Problem: determine the strain along [100] under uniaxial stress that gives Y2Sc2GaN5 (I4/mmm) a volume per atom of 12.65 Å³ ± 0.01 Å³. Method: PET-MAD-S 1.6, as run in UPET. Only the settings -0.5, 0, +0.5 and +1 % can be computed.

The search starts at 0 %. The result there is 12.57 Å³.

The value so far is too low. Since stretching a crystal usually gives it more volume, the next setting is +0.5 %, which gives 12.61 Å³.

A linear estimate gives about +1.00 %. The next run uses the nearest available setting, +1 %, and yields 12.65 Å³.

Since this value is within the tolerance, no further run is needed. In total, the search took three runs.